Setting the c-axis lattice thermal conductivity at 300 K of Al2BAs3 (I-4m2) through the biaxial strain in the (110) plane

We search for the biaxial strain in the (110) plane that brings the c-axis lattice thermal conductivity at 300 K of Al2BAs3 (I-4m2) to 23.82 W/(m K) ± 0.20 W/(m K). All runs use PBEsol in GPAW 26.7.0. Only the settings -1.5, -1, -0.5 and 0 % can be used.

First run: 0 %, giving 26.90 W/(m K). The search started at an end of the range. That result is too high. The remaining settings all lie on one side. We run −0.5 % next and obtain 25.33 W/(m K). Drawing a straight line through the last two results gives about −0.98 %. At −1 %, the nearest setting, the result is 24.61 W/(m K). A straight line through the last two runs reaches the target at about −1.55 %. The nearest available setting is −1.5 %. It gives 23.71 W/(m K). This lies within the tolerance. The search stops here, after four runs.